## Finding the pressure that gives ScAl2BiO6 (I-42m) a chosen minimum direct gap

For ScAl2BiO6 (I-42m), the pressure is varied until the minimum direct gap reaches 2.74 eV within 0.01 eV, with each run calculated by PBEsol in VASP. The choice is limited to 0, 4, 8 and 16 GPa, because runs were possible only at these settings.

We start at 0 GPa, which gives 2.64 eV. With the first run at the limit of the range and its value too low, only the settings on the far side were left to try. 8 GPa came next and gave 2.74 eV. The difference from the target is within the tolerance, and the search was complete after two runs.